Target: an effective electron mass of 0.465 mₑ for GaAlP2 (P-4m2), within 0.004 mₑ. The biaxial strain in the (001) plane is varied. Runs use r2SCAN in VASP. Runs are available only at -2, -1, 0, +1 and +2 %.

The search starts at 0 %. The result is 0.453 mₑ. Too low. A second run at −2 % shows which way to go. It gives 0.477 mₑ. A straight line through the two latest runs meets the target at about −1.0 %. At −1 %, the nearest setting, the run gives 0.462 mₑ. This is within the tolerance. The search ends.

Runs, in the order made:

```
strain (%)  electron mass (mₑ)
0                        0.453
−2                       0.477
−1                       0.462
```